The question here is at which biaxial strain in the (11-20) plane the density of ZrMo2N3 (P6_322) reaches 8.231 g/cm³, within 0.020 g/cm³. We'll answer it with PET-OMat-S calculations in UPET. The runs are limited to -2.4, -1.2, 0, +1.2 and +2.4 %, with nothing in between.

First try: 0 %, which gives 8.326 g/cm³.

So far the result is too high. The physics helps here: stretching a crystal usually lowers its density. Following that, we pick +1.2 %, which comes out at 8.220 g/cm³. So we're within the tolerance, and that ends the search.